Here the task is to find, among 8 crystals of space group Amm2, a crystal whose effective electron mass is 0.7 mₑ, with a tolerance of 0.1 mₑ. Each candidate is calculated separately with PBE, running CP2K. Before these calculations, the structures had been relaxed with another method, namely PBEsol. Here is the band gap of each candidate, as found in earlier calculations.

```
candidate	band gap (eV)
ScNbPb2O6	2.59
K3TaNbSbO9	2.15
Rb3KHg2O4	2.18
NbSn2SbO6	1.21
BaSn2PbO6	1.06
Y3BiSe2O4	1.79
YGa3N4	1.02
Al4SbAs2P	0.66
```

For crystals of space group Amm2, I know from earlier results that the effective electron mass mostly rises with the band gap. Where I need a larger effective electron mass, I pick a candidate whose band gap is larger. My first choice is BaSn2PbO6, with a result of 0.2 mₑ. That is too low, so I turn to a crystal with a larger band gap: K3TaNbSbO9, at 2.15 eV. It gives 0.5 mₑ. The result is too low. The next candidate should have a larger band gap, so I take ScNbPb2O6, with 2.59 eV, and obtain 1.1 mₑ. Drawing a straight line through the two latest points, I expect the target at a band gap of about 2.30 eV. I take Rb3KHg2O4, at 2.18 eV, the nearest one left, and obtain 0.8 mₑ. That meets the target 0.7 mₑ within the tolerance, so the search ends with this crystal.